Target: a mean nearest-neighbour distance of 2.3884 Å for CdZnS2 (P3m1), within 0.0004 Å. The biaxial strain in the (0001) plane is varied. Runs use PBEsol in VASP. Runs are available only at -0.5, 0, +0.5 and +1 %.

The search starts at +1 %. The result is 2.3945 Å. The value so far is too high. Since stretching a crystal usually moves its atoms apart, the next setting is +0.5 %. It gives 2.3915 Å. A straight line through the last two runs reaches the target at about −0.02 %. The nearest setting available is 0 %. It gives 2.3885 Å. That is close enough to 2.3884 Å. Search done after three runs.